This search varies the strain along [010] under uniaxial stress for NbRuO4 (Cmmm). The target is a uniaxial stress of 2.53 GPa, give or take 0.60 GPa. The calculations use MACE-MPA-0 in MACE 0.3.16. We can run at -2.4, -1.2, +1.2 and +2.4 %. No other settings are possible.

First run: at +2.4 %, the value is 5.62 GPa.

The current value is too high. The next setting follows from physics, because more stretching needs more tensile stress. We choose -1.2 %. It yields -2.82 GPa.

Drawing a straight line through the last two results gives about +1.1 %. The nearest setting we can use is +1.2 %. There the value is 2.76 GPa.

This is within the tolerance of the target, 2.53 GPa. The search ends here, after three runs.